For Cd2HgSeS2 (P3m1), the mean nearest-neighbour distance should come to 2.5686 Å, within 0.0020 Å, and the task is to find the pressure that does this. Calculations are made with SevenNet-0+D3(BJ) in SevenNet. The setup allows runs at 0, 0.5, 1, 1.5 and 2 GPa, with no settings in between or beyond these.

At 0 GPa the result is 2.5756 Å. The value so far is too high. Since pressure usually brings the atoms closer together, the next run moves to 0.5 GPa, which gives 2.5676 Å. This meets the target of 2.5686 Å within the tolerance, which ends the search.